## Screening of crystals that contain gallium for a target band gap

Which of 11 crystals that contain gallium has a band gap of 1.676 eV, within 0.080 eV? Candidates are calculated one after another with mBJ, run in VASP. Structures were relaxed beforehand with PBE, not with the method used here. Known in advance for all candidates is the mean atomic mass, given in the following table.

\begin{tabular}{lrr}
\hline
candidate & structure & mean atomic mass (u) \\
\hline
AlGa2InSb2As2 & Cm & 84.33 \\
Al2Ga2AsP3 & Amm2 & 45.16 \\
Zn2Ga2CdGeO8 & Cm & 41.66 \\
AlGa2Cu3O6 & C2/m & 37.76 \\
GaAlP2 & R3m & 39.66 \\
AlGaCu2O4 & C2/m & 35.97 \\
Y2Sc2GaN5 & I4/mmm & 40.75 \\
Al2Ga3Sb2As3 & I-4m2 & 73.14 \\
AlGaBiP & Pmm2 & 84.16 \\
ScAlGa6In4N12 & Cm & 46.57 \\
YAl4GaN6 & Cm & 29.22 \\
\hline
\end{tabular}

Previous results for crystals that contain gallium indicate that a higher mean atomic mass mostly comes with a smaller band gap. Candidates were chosen with this in mind.

A first calculation, for YAl4GaN6, gives 3.914 eV. The value lies above the target. A higher mean atomic mass is therefore sought, and Al2Ga3Sb2As3, at 73.14 u, gives 0.975 eV. Too low. Next comes ScAlGa6In4N12, whose mean atomic mass is lower (46.57 u). Result: 1.630 eV. This crystal is the one sought, and the search ends.